## Adjusting the density of SiGe2Sn (P-4m2) by biaxial strain in the (001) plane

For SiGe2Sn (P-4m2), the task is to locate the biaxial strain in the (001) plane that gives a density of 4.695 g/cm³, with a tolerance of 0.010 g/cm³. The runs are done with PBE in ABINIT. We cannot choose the setting freely, because runs are possible only at -1, 0, +1 and +2 %.

We start at 0 % and obtain 4.717 g/cm³.

Our current result is too high. We know from physics that stretching a crystal usually lowers its density. This points to +1 % as the next setting, and the calculation gives 4.657 g/cm³. No setting meets the tolerance. The target of 4.695 g/cm³ falls between the results for the neighbouring settings 0 % and +1 %, and there is no setting between these two to try. Of the two, 0 % comes closer, giving 4.717 g/cm³. Interpolating linearly, we would expect the target near +0.4 %.